### Search over biaxial strain in the (0001) plane for a target band gap in SiSnC2 (P3m1)

Calculations with PBE in VASP were used to determine at which biaxial strain in the (0001) plane the band gap of SiSnC2 (P3m1) comes to 1.196 eV, within 0.005 eV. Runs are available at -1.5, -1, -0.5 and 0 % and at no other settings, which means the setting in question can only be one of these.

The search begins at 0 %, where the result is 1.253 eV.
The first run sat at one end of the available settings, and its value came out too high. That left settings on one side only, so the search moved to -0.5 %, which gave 1.227 eV.
A linear estimate from the last two results places the target near -1.10 %. The closest setting available is -1 %, where the value is 1.193 eV.
This lies within the tolerance, so the search ends here after three runs.